Selecting one of the crystals that contain hafnium by its formation energy

This search goes through 9 crystals that contain hafnium to find a formation energy of -2.633 eV/atom within 0.100 eV/atom. The calculations use PBEsol in VASP, one candidate at a time.

Below, each candidate is listed with its known mean atomic mass.

```json
[
  {"candidate": "Zr2HfNbN4", "structure": "Cmmm", "mean atomic mass (u)": 63.7},
  {"candidate": "Hf2WC3", "structure": "I4/mmm", "mean atomic mass (u)": 96.1},
  {"candidate": "HfV2O6", "structure": "C2", "mean atomic mass (u)": 41.8},
  {"candidate": "HfSn3O8", "structure": "P2", "mean atomic mass (u)": 55.2},
  {"candidate": "HfSi2SnC2", "structure": "Imm2", "mean atomic mass (u)": 62.9},
  {"candidate": "ZrHfFe4", "structure": "P-6m2", "mean atomic mass (u)": 82.2},
  {"candidate": "HfTiO4", "structure": "P-4m2", "mean atomic mass (u)": 48.4},
  {"candidate": "Hf4AlGaPt2", "structure": "Pmmm", "mean atomic mass (u)": 150.1},
  {"candidate": "CaLa2HfO6", "structure": "P2_1/c", "mean atomic mass (u)": 59.2}
]
```

Among crystals that contain hafnium, a higher mean atomic mass mostly goes with a higher formation energy. This is known from earlier results. We use it to choose the next candidate.

1. The first candidate is Zr2HfNbN4, with a formation energy of -1.789 eV/atom.
2. The value lies above the target. The next choice is HfV2O6, with a lower mean atomic mass of 41.8 u. It gives -2.637 eV/atom.

The crystal therefore meets the target. No further candidates were examined.